Goal: find, among 9 crystals of space group P3m1 that contain antimony, a crystal with a lattice thermal conductivity at 300 K of 11.34 W/(m K), within 0.70 W/(m K). We run PBEsol in the unnamed code on one candidate at a time. Earlier calculations give us the Debye temperature for each candidate, listed here:

```
candidate	elastic Debye temperature (K)
Ga2InSbAs2	259
Ga6SbP5	365
Al6SbP5	451
AlGa2InSb4	231
In6SbP5	261
Al6SbAs4P	368
In6Sb2AsP3	232
GaB2SbAs2	442
In2SbAs	208
```

Here's a helpful pattern: among crystals of space group P3m1 that contain antimony, the Debye temperature and the lattice thermal conductivity at 300 K tend to rise together. A higher Debye temperature mostly means a higher lattice thermal conductivity at 300 K. The first candidate is Ga2InSbAs2, which gives 7.19 W/(m K). This is too low. A crystal with a higher Debye temperature is next. This is In6SbP5, with a Debye temperature of 261 K. It gives 10.99 W/(m K). So the search stops here: this crystal is the one, found after two runs.